For GeS2 (P4_2/nmc), the maximum zone-centre vibration frequency should come to 426 cm⁻¹, within 9 cm⁻¹, and the task is to find the share of Ge replaced by Si that does this. Calculations are made with rVV10 in the unnamed code. Runs are possible only at the following settings: 0, 25, 50, 75 and 100 %.

The first run, at 50 %, gives 559 cm⁻¹. The result lies above the target, and the direction is not yet known. A run at 25 % gives 545 cm⁻¹.

That moved toward the target without reaching it. Going further, to 0 %, gives 431 cm⁻¹. With this result inside the tolerance, the search is complete after three runs.